**Screening crystals of space group Imm2 that contain oxygen by Young's modulus**

Which of 12 crystals of space group Imm2 that contain oxygen has a Young's modulus of 185 GPa, within 7 GPa? The Young's modulus is calculated with MACE-MPA-0 in MACE 0.3.16, one candidate at a time.

Earlier calculations provide these formation energies for the candidates:

| candidate | formation energy (eV/atom) |
|---|---|
| Mg2Cd2SiGeO8 | -2.13 |
| SiGe2SnO8 | -1.98 |
| Zr4Hf2TiNbO16 | -3.39 |
| AgAu3Bi4O8 | -0.87 |
| Mg2GeH2O5 | -2.08 |
| MgZn2CdGe2O8 | -1.79 |
| CaMg3CdO5 | -2.45 |
| In4AgAu3O8 | -1.14 |
| AlGaIn2O6 | -2.12 |
| Na2La2Sb2O | -1.46 |
| Mg2ZnHgO4 | -1.75 |
| Si2N2O | -1.71 |

Within crystals of space group Imm2 that contain oxygen, earlier results indicate that the Young's modulus is mostly lower where the formation energy is higher. This guides which candidate comes next. First calculated is Mg2Cd2SiGeO8: 177 GPa. Since the result lies below the target, CaMg3CdO5 comes next, with a lower formation energy of -2.45 eV/atom. Its value is 189 GPa. This is the crystal the search was looking for.